## Screening of crystals of three elements by minimum direct gap

Which of 12 crystals of three elements has a minimum direct gap of 1.15 eV, within 0.20 eV? The minimum direct gap is calculated with revPBE+D3(BJ) in Quantum ESPRESSO, one candidate at a time.

For reference, the formation energy of each candidate, known from previous calculations, is tabulated here.

| candidate | structure | formation energy (eV/atom) |
|---|---|---|
| BeHgS2 | R3m | −0.55 |
| Cd2SeS | P3m1 | −0.59 |
| Ga3AsN4 | P3m1 | −0.07 |
| KBiO2 | P4mm | −1.21 |
| LiBiO2 | P4mm | −1.46 |
| MgHgS2 | R3m | −0.87 |
| Rb3Ca2Cl7 | I4/mmm | −2.40 |
| LaAlO3 | cubic perovskite | −3.33 |
| CdPbI4 | P3m1 | −0.93 |
| K3Ca2Cl7 | I4/mmm | −2.37 |
| Mg2SeS | P3m1 | −1.37 |
| Ga3InN4 | P3m1 | −0.34 |

Earlier results for crystals of three elements show that those with a higher formation energy mostly have a smaller minimum direct gap. This trend, which holds for crystals of three elements, was used to guide the choice. For Rb3Ca2Cl7, taken first, the minimum direct gap is found to be 5.40 eV. Above target, hence a candidate with a higher formation energy: Ga3AsN4 (formation energy −0.07 eV/atom) gives 0.73 eV. Linear estimate: formation energy about −0.28 eV/atom. The closest remaining candidate is Ga3InN4, at −0.34 eV/atom. Result: 0.76 eV. Since the result is too low, BeHgS2 follows, its formation energy being lower at −0.55 eV/atom. It gives 0.87 eV. A straight line through the last two results puts the target at a formation energy of about −1.08 eV/atom. Of those left, KBiO2 comes nearest (−1.21 eV/atom) and gives 1.09 eV. This matches the target within the tolerance, and the search ends with this crystal.